At which biaxial strain in the (001) plane does the in-plane stress of Fe5Ni3Pt2 (P4/mmm) equal -3.4 GPa, within 0.3 GPa? The question is answered by PBEsol calculations in VASP. Results may be obtained at -1, -0.5, +0.5 and +1 %, but not at intermediate or other settings.

The first run, at +1 %, gives 2.8 GPa.

At this stage the result was too high. It is known that more stretching needs more tensile stress. Accordingly, the search moved to -0.5 %, where the calculated value was -1.6 GPa.

The straight line through the two most recent points crosses the target at about -1.11 %. A run at -1 %, the nearest available setting, gives -3.4 GPa.

As this is within the tolerance of the target value, no further runs were made. The search required three runs.